I now ask what biaxial strain in the (001) plane brings the density of CaIn2Si2 (P4mm) to 3.945 g/cm³, allowing a tolerance of 0.008 g/cm³. To find out, I carried out a series of PBEsol calculations in GPAW 26.7.0. The available data are limited to the settings -1, 0, +1 and +2 %.

I started the search at 0 %, where the value comes out as 4.000 g/cm³.

It is known that stretching a crystal usually lowers its density. With the current value too high, this points me towards +2 %, where the result is 3.893 g/cm³.

From the last two runs, a linear estimate puts the target at roughly +1.0 %. At +1 %, the nearest available setting, the result is 3.946 g/cm³.

With this result inside the tolerance, no further runs are needed. The search took three runs.